**Tuning the minimum direct gap of CdS (zinc blende) by thickness of a film with (110) faces**

We want the thickness of a film with (110) faces at which CdS (zinc blende) has a minimum direct gap of 1.49 eV, to within 0.03 eV. The runs below use PBE in GPAW 26.7.0. For this question, the choice is limited to 4.2, 8.4, 12.6 and 16.8 Å, since those are the only settings at which runs are possible.

We start at 16.8 Å. This gives 1.37 eV.

We began at the edge of the range of settings, and the value fell short. The search can only continue on the remaining side, and the next candidate is 8.4 Å, giving 1.66 eV.

The target lies between the results at 8.4 Å and 16.8 Å, so the next run is at 12.6 Å, between the two. It gives 1.48 eV.

This is acceptably close to the target of 1.49 eV, so the search is complete.